The question is which of 8 crystals of space group Pmmm reaches a maximum zone-centre phonon frequency without LO shift of 140.8 cm⁻¹, give or take 10.0 cm⁻¹. Each candidate gets its own PET-OMAD-S calculation in UPET. From earlier calculations we already know the bulk modulus for every candidate. The table lists them.

<table>
<tr><th>candidate</th><th>bulk modulus (GPa)</th></tr>
<tr><td>CsGeI2Cl</td><td>20.8</td></tr>
<tr><td>Cd8Te7S</td><td>55.5</td></tr>
<tr><td>Pt3SnS4</td><td>88.9</td></tr>
<tr><td>TaW2Mo</td><td>259.1</td></tr>
<tr><td>Pt3GeS4</td><td>84.8</td></tr>
<tr><td>Pt3PbS4</td><td>83.9</td></tr>
<tr><td>NbV2WGe8</td><td>148.8</td></tr>
<tr><td>Sn3Pb3Te5S</td><td>43.2</td></tr>
</table>

For crystals of space group Pmmm, a higher bulk modulus has mostly gone with a higher maximum zone-centre phonon frequency without LO shift in earlier results, so that's a useful guide here.

Starting with Cd8Te7S, the result is 165.9 cm⁻¹.

The value being too high, the search turns to Sn3Pb3Te5S, which has a lower bulk modulus (43.2 GPa). Its calculated value is 139.1 cm⁻¹.

This crystal fits, and the search ends after two runs.